Finding the right work function among films that contain magnesium

To find which of 10 films that contain magnesium has a work function of 4.73 eV within 0.06 eV, we run PBE calculations in the unnamed plane-wave code, one candidate at a time.

From earlier calculations, we have the following values of mean nearest-neighbour distance for the candidates.

| candidate | crystal structure | film | mean nearest-neighbour distance (Å) |
|---|---|---|---|
| MgAlAu2(10-10) | P6_3/mmc | 11.5 Å | 2.6565 |
| LaMg(110) | CsCl type | 14.0 Å | 3.3895 |
| Li2MgZnAg4(10-10) | R-3m | 3.9 Å | 2.6567 |
| MgZnPd2(101) | – | 9 Å, Mg at the surface | 2.6292 |
| MgIn5(10-10) | P-62m | 20.2 Å | 3.2334 |
| MgZnO2(100) | Cmmm | 11.8 Å | 1.9345 |
| MgIn3(100) | I4/mmm | 6.9 Å | 3.2355 |
| Mg2Cu3Au(001) | – | 13 Å, Mg at the surface | 2.6029 |
| Mg2CdO3(10-10) | P-3m1 | 10.8 Å | 2.0432 |
| La6MgIn(010) | Cm | 7.5 Å | 3.3725 |

Earlier work on films that contain magnesium suggests a helpful rule for them: where the mean nearest-neighbour distance is larger, the work function is mostly smaller. This guides the choice.

First up is Mg2Cu3Au(001), which gives 3.61 eV. The last result is too low, which points to a crystal with a smaller mean nearest-neighbour distance. For MgZnO2(100), with 1.9345 Å, we get 5.91 eV. Too high, so a larger mean nearest-neighbour distance is called for. The next choice is Mg2CdO3(10-10), at 2.0432 Å, and it yields 3.75 eV. Where does this leave the search? Judging by the results and the rule used to choose candidates, the wanted mean nearest-neighbour distance lies between 1.9345 Å and 2.0432 Å. None of the remaining candidates sits in that window, so the search ends after three runs. The best we found was 3.75 eV for Mg2CdO3(10-10).